**Finding the biaxial strain in the (001) plane that gives VC (rock salt) a chosen strain normal to the plane**

At what biaxial strain in the (001) plane does the strain normal to the plane of VC (rock salt) come to 0.486 %, give or take 0.050 %? This search answers the question with PET-MAD-S 1.6 calculations run in UPET. Runs are available at -1.6, -0.8, +0.8 and +1.6 % and at no other settings.

At +1.6 %, the starting point, the calculation yields -0.461 %. The value obtained so far is too low. Since a crystal that is stretched in a plane usually gets thinner across it, the next run uses +0.8 %, which gives -0.247 %. The linear estimate from the last two runs is about -1.94 %. The nearest setting we can use is -1.6 %, and it gives 0.475 %. That is within the tolerance, and the search stops here, after three runs in total.